I want to find which of the 13 crystals of space group Cmcm reaches a linear thermal expansion coefficient at 300 K of 11.4 ×10⁻⁶/K, within 0.7 ×10⁻⁶/K. To answer this I calculate one candidate at a time with PET-OMAD-S in UPET.

The candidates and their shear moduli, taken from earlier calculations, are listed below.

| candidate | shear modulus (GPa) |
|---|---|
| ZrNi | 38.7 |
| TiAl2 | 64.2 |
| HfSi | 79.8 |
| VInO4 | 41.5 |
| VAlB | 158.8 |
| VAlO4 | 86.8 |
| AlMoB | 141.4 |
| CaGa | 25.3 |
| YGa | 38.1 |
| SrSn | 20.1 |
| VGaO4 | 57.6 |
| NiB | 111.6 |
| BaPb | 11.3 |

Earlier results for crystals of space group Cmcm show that those with a higher shear modulus mostly have a smaller linear thermal expansion coefficient at 300 K. This relation guides the choice among the candidates.

The first calculation, for YGa, gives a linear thermal expansion coefficient at 300 K of 13.8 ×10⁻⁶/K. That is too high, so the next candidate should have a higher shear modulus. I chose TiAl2, whose shear modulus is 64.2 GPa. It gives 11.7 ×10⁻⁶/K. That is within tolerance of the target, so this is the crystal the search was for.